# Which pressure gives Pt2SiGe (Pmn2_1) the required mean nearest-neighbour distance

We search for the pressure that brings the mean nearest-neighbour distance of Pt2SiGe (Pmn2_1) to 2.441 Å within 0.002 Å, using PBEsol in VASP. We can run calculations only at 0, 5, 10 and 20 GPa.

The first run, at 0 GPa, gives 2.458 Å. The current result is too high, and pressure usually brings the atoms closer together. The search therefore tries 10 GPa next and obtains 2.441 Å. That result meets the tolerance, and the search ends after two runs.